The elastic constant C12 of crystals that contain lead and the search for a prescribed value

One of 14 crystals that contain lead with an elastic constant C12 of 35.59 GPa, within a tolerance of 3.00 GPa, is sought. The candidates are calculated in turn with PBEsol, using VASP 6.6.1. The mean nearest-neighbour distance of each candidate is known from earlier calculations and is listed in the table below.

| candidate | structure | mean nearest-neighbour distance (Å) |
|---|---|---|
| SnPb4Se5 | I4/mmm | 3.01 |
| YCdPb | half-Heusler | 3.01 |
| ZnPbTe2 | R-3m | 2.95 |
| Na2LiPb | F-43m | 3.18 |
| Ba2TiPbO6 | P4/mmm | 2.18 |
| SrHf2PbO6 | P4/mmm | 2.22 |
| Si2PbC3 | P3m1 | 1.93 |
| TiPbBi2O6 | R3 | 2.09 |
| Pb2HN | R-3m | 2.54 |
| ZnPbAsP | P3m1 | 2.48 |
| CdPbP2 | P-4m2 | 2.56 |
| MgPb2S3 | P-3m1 | 2.79 |
| Li3Pb | Fm-3m | 2.86 |
| Al2PbTe4 | I422 | 2.75 |

Among crystals that contain lead, earlier results indicate that the elastic constant C12 is mostly lower where the mean nearest-neighbour distance is larger. The candidates are selected with this in mind. The search begins with Al2PbTe4, and its elastic constant C12 is found to be 27.46 GPa. This result is too low, so a crystal with a smaller mean nearest-neighbour distance is taken next: CdPbP2, with a mean nearest-neighbour distance of 2.56 Å. It gives 33.74 GPa. Since this value lies within the tolerance, the crystal is identified as the one that was sought, two runs having been made in all.